Screening crystals that contain germanium for a target formation energy

Goal: a formation energy of -2.492 eV/atom, within 0.100 eV/atom, among 15 crystals that contain germanium. Candidates are run singly with PBEsol in Quantum ESPRESSO 7.5. For each candidate, the volume per atom is available from earlier calculations. The values are as follows.

| candidate | structure | volume per atom (Å³) |
|---|---|---|
| TiCo6Si3Ge3 | P6mm | 11.920 |
| Si7Ge2Sn | R3m | 21.787 |
| TaWGe | P3m1 | 16.934 |
| ZrGeO4 | I4_1/a | 10.369 |
| ZrGeO4 | Pmma | 12.434 |
| YTaSiGeO8 | I-4m2 | 11.383 |
| MgGeSb2 | R3m | 31.547 |
| NbMo3Si3Ge | Pm | 15.052 |
| ZnCu2GeSe4 | I-4 | 21.408 |
| Hf2Ni2Si3Ge | Pm | 14.861 |
| Si3GeO8 | P2 | 8.037 |
| Na4SiGeO6 | Cm | 13.484 |
| PtIrSiGe | Pm | 15.061 |
| Si5Ge3Sn4 | Cm | 26.590 |
| HgGeO3 | R-3c | 10.746 |

In earlier results for crystals that contain germanium, the volume per atom and the formation energy mostly rise together. A candidate with a larger volume per atom is therefore expected to have a higher formation energy.

The first candidate is ZrGeO4 (I4_1/a), with a formation energy of -2.668 eV/atom.

The result is below target. Next is YTaSiGeO8, with a larger volume per atom of 11.383 Å³, giving -2.743 eV/atom.

YTaSiGeO8 does not follow the rule of thumb. Its result moved away from the target, so volume per atom alone does not decide. ZrGeO4 (Pmma) follows, chosen for its larger volume per atom of 12.434 Å³. Result: -2.540 eV/atom.

The result lies within the tolerance, so the search stops at this crystal.